Finding the pressure that gives YAlO3 (P3m1) the wanted density

Here's the question: at which pressure does the density of YAlO3 (P3m1) reach 4.886 g/cm³, to within 0.010 g/cm³? We answer it with vdW-DF-cx calculations in SIESTA 5.4.2. The runs available to us cover 0, 2, 4 and 6 GPa, and nothing in between.

Our first run is at 0 GPa, and it returns 4.640 g/cm³. So far the result is too low. We know that pressure raises the density. That points us to 2 GPa, which comes out at 4.729 g/cm³. A linear estimate from the last two runs points to about 5.5 GPa. Taking the nearest available setting, 6 GPa, we get 4.888 g/cm³. This one meets the target, since 6 GPa gives 4.888 g/cm³, and we needed three runs to get there.

Here are all the runs from above, listed in the order they were done.

```
pressure (GPa),density (g/cm³)
0,4.640
2,4.729
6,4.888
```